Matching a target minimum optical phonon frequency within crystals of space group I4_1/amd

We search 8 crystals of space group I4_1/amd for a minimum optical phonon frequency of 203.2 cm⁻¹, within 5.0 cm⁻¹, with one PET-MAD-S 1.6 calculation in UPET per candidate. The table lists the bulk modulus of each candidate from previous calculations.

\begin{tabular}{lr}
\hline
candidate & bulk modulus (GPa) \\
\hline
NaAuS2 & 47.8 \\
ScInN2 & 194.2 \\
TiRu2 & 207.7 \\
TiO2 & 182.2 \\
ZrTiC2 & 215.7 \\
BaLi4P2 & 29.2 \\
WPbO4 & 68.7 \\
La2BiTe & 48.4 \\
\hline
\end{tabular}

Earlier results for crystals of space group I4_1/amd show that those with a higher bulk modulus mostly have a higher minimum optical phonon frequency, which guides the choice. The first candidate, La2BiTe, gives 26.7 cm⁻¹. A higher bulk modulus should raise the result, so ZrTiC2 (215.7 GPa) is calculated next, giving 201.5 cm⁻¹. The search therefore ends here, with this crystal as the one sought.